We looked for a crystal with a density of 5.032 g/cm³, give or take 0.100 g/cm³, among 10 crystals of space group C2/m. Candidates were calculated one by one with PBE in VASP.

For each candidate, the mean atomic mass is already available:

```
candidate    mean atomic mass (u)
Ta4VC5                       83.5
Li2Se3C                      43.8
Ag2IBr                      105.6
LiSc2AuO4                    44.7
Sc3Al2GaN6                   28.5
In3Ni                       100.8
Ba2BiSbO6                    70.1
Sc5InN6                      35.3
Mg3Sn2PbSe6                  82.6
TiV2WO8                      38.5
```

Since earlier results for crystals of space group C2/m show a higher mean atomic mass mostly going with a higher density, the search follows that pattern when choosing candidates. Starting with Ba2BiSbO6, we get 7.214 g/cm³. That is too high, so next comes a crystal with a lower mean atomic mass: LiSc2AuO4, at 44.7 u. It gives 5.460 g/cm³. A straight line through the last two results puts the target at a mean atomic mass of about 38.5 u. Of the crystals left, TiV2WO8 comes nearest (38.5 u) and gives 5.964 g/cm³. Against the rule of thumb, TiV2WO8 moved the result away from the target. The mean atomic mass clearly isn't the whole story, so the search goes on. Since that is too high, we pick Sc3Al2GaN6, whose mean atomic mass is lower at 28.5 u. Its result is 4.639 g/cm³. A linear estimate from the last two results points to a mean atomic mass of about 31.5 u. The closest remaining candidate is Sc5InN6, at 35.3 u, and it gives 4.973 g/cm³. So this is the crystal we were looking for.